## Setting the lattice parameter a of ZrAl2PbO6 (P4/mmm) through the choice of pressure

At which pressure does the lattice parameter a of ZrAl2PbO6 (P4/mmm) come to 3.649 Å, within 0.004 Å? This is determined with PBEsol in GPAW. The accessible settings are limited to 0, 4, 8, 12 and 16 GPa.

We start at 0 GPa, which gives 3.693 Å. As pressure usually shortens the lattice parameters and the result so far is too high, the search moves to 8 GPa, giving 3.652 Å. The result matches the target of 3.649 Å within tolerance, and no further runs are needed.